We're looking through 10 crystals of space group P4/mmm for a net spin moment per atom of 0.50 μB, with a tolerance of 0.08 μB. The net spin moment per atom of each candidate is calculated with PBEsol in GPAW 26.7.0 as we go. So we start from what earlier calculations give for the density of states near the Fermi level of each candidate:

```
candidate	DOS within 0.2 eV of the Fermi level (states/eV per atom)
Fe5Co4Ni	0.9
Mn6Zn2SeC	0.8
FeCo2Ni	0.9
Ti3Ag5	0.8
Fe5Co4Pd	0.7
Sr2MnCoO6	0.6
FeNi6Sb	0.7
CoSi2	0.6
Fe5Co4Pt	0.8
Ca2FeCuO4	0.4
```

Earlier results for crystals of space group P4/mmm show that those with a higher density of states near the Fermi level mostly have a larger net spin moment per atom, so we use that to choose. Starting with Fe5Co4Pd, we get a net spin moment per atom of 2.10 μB. That is too high, so a crystal with a lower density of states near the Fermi level comes next: Ca2FeCuO4, with a density of states near the Fermi level of 0.4 states/eV per atom. It gives 0.37 μB. The result lies below the target. The next candidate therefore has a higher density of states near the Fermi level, namely Sr2MnCoO6 at 0.6 states/eV per atom, and gives 0.52 μB. This is the crystal that meets 0.50 μB, and we stop.